# Selecting one of the films that contain silicon by its ionisation energy

The search covers 11 films that contain silicon. Target: an ionisation energy of 6.761 eV, within 0.200 eV. Each run is one LDA calculation in VASP 6.6.1 for one candidate. Geometry: relaxed with r2SCAN before the calculations shown here. Each candidate's band gap has been calculated before. The values are listed below.

```
candidate,crystal structure,film,band gap (eV)
SiO2(110),rutile,8.9 Å,3.592
Si2Ge(11-20),P3m1,"7.8 Å, H-capped",1.129
SnSiO4(110),C222_1,15.4 Å,2.564
SiGeO4(110),C222_1,15.0 Å,4.191
SrGaSiH(11-20),P3m1,8.3 Å,0.458
Si3Sn(100),P2/m,"22.8 Å, H-capped",0.225
Si3Ge4C(11-20),P3m1,3.7 Å,0.695
Al2SiGeO7(010),Cm,7.8 Å,2.870
SiGe3(11-20),R3m,"9.9 Å, H-capped",0.831
MgGa2SiN4(100),I-42m,11.4 Å,0.198
SiGe2(101),I4_1/amd,"7.7 Å, H-capped",1.157
```

For films that contain silicon, a larger band gap mostly means a higher ionisation energy. We use this to choose the next candidate.

The search begins with SnSiO4(110), which gives 8.583 eV. The result is above the target. Next: a crystal with a smaller band gap, namely SiGe3(11-20) (0.831 eV). Result: 4.524 eV. Since the result is too low, we choose a crystal with a larger band gap. This is SiGe2(101), at 1.157 eV. Its result is 4.628 eV. Result: no match. By the search rule and the data so far, the band gap should lie between 1.157 eV and 2.564 eV. The remaining candidates all fall outside this range. Closest result: SnSiO4(110), with 8.583 eV.